### A wanted ionisation energy among single layers

We calculate the ionisation energy of 15 single layers one after another, with HSE06@PBE in GPAW, until one lands within 0.10 eV of 6.10 eV. The geometries are those relaxed beforehand with PBE.

From earlier calculations, the candidates have the following band gaps:

```
candidate    band gap (eV)
Pb4SO3               2.587
InCl                 3.510
InAgI2               2.756
SiGeSn2S8            1.498
Ge4TeSe2S            1.471
SnPbI4               2.761
SnPbBr4              2.988
InBiS3               2.516
PtSe2                1.849
YCl3                 6.743
SnPbCl4              3.347
GaSb3Te4Se2          0.912
BaCaBi2S4F2          1.393
GeBrN                2.506
WMo2S6               2.265
```

Among single layers, earlier results show that a larger band gap mostly goes with a higher ionisation energy. This guides the choice.

For SnPbI4, the first candidate, the calculation gives 6.50 eV. The result exceeds the target. We move to a smaller band gap and pick WMo2S6 (2.265 eV), which gives 6.04 eV. That is within the tolerance, so this crystal is the one sought. The search stops here.